# Tuning the mean nearest-neighbour distance of Ba2HfTiO6 (P4/mmm) by biaxial strain in the (001) plane

For Ba2HfTiO6 (P4/mmm), we want the biaxial strain in the (001) plane at which its mean nearest-neighbour distance equals 2.1510 Å within 0.0009 Å. Runs with PET-OMAD-S+D3(BJ) in UPET 0.3.1 settle this. The settings available for the runs were -0.5, 0, +0.5 and +1 %, and no others.

At +0.5 %, the first calculation gives 2.1642 Å. The value so far is too high. Since stretching a crystal usually moves its atoms apart, the next setting should lie on the side that corrects this, so we try −0.5 %, which gives 2.1514 Å. With this result inside the tolerance, we can stop the search.